This search looks for the shear strain between [100] and [001] that gives TaWSi3Ge (P4mm) a mean nearest-neighbour distance of 2.622 Å ± 0.002 Å. The runs are made with PBEsol in GPAW. Runs are possible only at 0, +2.25, +4.5 and +6.75 %.

The search starts at +6.75 %. The result is 2.603 Å.
The first run used a setting at one end of the range. Its value was too low. Only settings on one side remain. The next run uses +4.5 %. It gives 2.622 Å.
This matches the target of 2.622 Å within the tolerance. The search stops here.